## Crystals that contain tungsten screened for a target formation energy

Target: formation energy of −0.841 eV/atom, within 0.070 eV/atom, among 10 crystals that contain tungsten. Method r2SCAN, program VASP, one candidate per run. For reference, the mean nearest-neighbour distance of each candidate, known from previous calculations, is tabulated here.

```
candidate	mean nearest-neighbour distance (Å)
HfWN (Cm)	2.1229
Zr2V3W4Mo (Cmm2)	2.6203
TaW3Si5 (Cm)	2.5437
WO3 (P4/nmm)	1.8291
WMoN2 (Pmma)	2.1724
ZnCdW4O10 (Amm2)	1.9315
TiW (R-3m)	2.8483
ReW3 (Pm-3n)	2.5714
W5Mo2C7 (Cm)	2.1978
Al5W (P6_322)	2.7356
```

Earlier results for crystals that contain tungsten show that those with a larger mean nearest-neighbour distance mostly have a higher formation energy. This trend, which holds for crystals that contain tungsten, was used to guide the choice.

Starting with Al5W, a formation energy of −0.191 eV/atom is obtained. Too high. Next is TaW3Si5, whose mean nearest-neighbour distance is smaller (2.5437 Å). Result: −0.224 eV/atom. Since the result is too high, W5Mo2C7 follows, its mean nearest-neighbour distance being smaller at 2.1978 Å. It gives −0.214 eV/atom. W5Mo2C7 does not follow the rule of thumb: its result moved away from the target. Factors besides the mean nearest-neighbour distance matter. Search continued. To bring the value down, ZnCdW4O10 is calculated (mean nearest-neighbour distance 1.9315 Å, smaller): −1.666 eV/atom. Linear estimate: mean nearest-neighbour distance about 2.0828 Å. The closest remaining candidate is HfWN, at 2.1229 Å. Result: −0.887 eV/atom. This crystal is the one sought, and the search ends here.